The target is a mean nearest-neighbour distance of 2.486 Å for GeSnSeS3 (P3m1), with a tolerance of 0.003 Å. The setting varied is biaxial strain in the (0001) plane. Each run is an r2SCAN+rVV10 calculation in VASP. Calculations can be run at -4.5, -3, -1.5 and 0 % and at no other settings.

Starting at -1.5 % gives a value of 2.508 Å. So far the result is too high. Since stretching a crystal usually moves its atoms apart, the search moves to -4.5 %. The value there is 2.478 Å.

By a straight line through the last two results, the target lies at about -3.7 %. -3 % is the nearest setting that can be used. It gives 2.493 Å. Between -4.5 % and -3 % there is no further setting. The target of 2.486 Å lies between their two results. Each misses it by more than the tolerance. The closer is -3 %, giving 2.493 Å. A linear estimate places the target near -3.7 %.